The task is to find, among 12 crystals that contain aluminium, a crystal whose band gap is 1.82 eV, to within 0.08 eV. Each candidate is calculated in turn with HSE06@PBE in GPAW. These calculations start from structures that had been relaxed with PBEsol, not with the method used for the values themselves.

The table below gives the known mean atomic mass of each candidate.

```
candidate	mean atomic mass (u)
YAlSe3 (Imma)	71
Al4As3N (I-42m)	43
LuAlO3 (P6_3/mmc)	50
Al2GaP3 (Cc)	36
Al2Ga3InAs4P2 (P1)	62
AlGa3P4 (I-42m)	45
AlGa5Sb6 (Pm)	92
AlGa5Sb6 (R3)	92
Al2InP3 (Imm2)	44
AlGaHgS4 (P2)	61
Al2Ga5InP8 (I-4)	48
AlGaInN3 (Imm2)	42
```

For crystals that contain aluminium, a higher mean atomic mass has mostly gone together with a smaller band gap in earlier results. We use this to decide which candidate to try. For the first candidate, AlGa5Sb6 (R3), the band gap is 0.69 eV. That is too low, so the next candidate should have a lower mean atomic mass: YAlSe3, at 71 u. It gives 1.39 eV. A linear estimate from the two most recent results suggests a mean atomic mass of roughly 58 u. The closest candidate left is AlGaHgS4, at 61 u, which yields 2.96 eV. Joining the last two results with a straight line points to a mean atomic mass near 68 u. The closest remaining candidate is Al2Ga3InAs4P2, at 62 u, which yields 1.81 eV. This crystal therefore meets the target, and the search stops after four runs.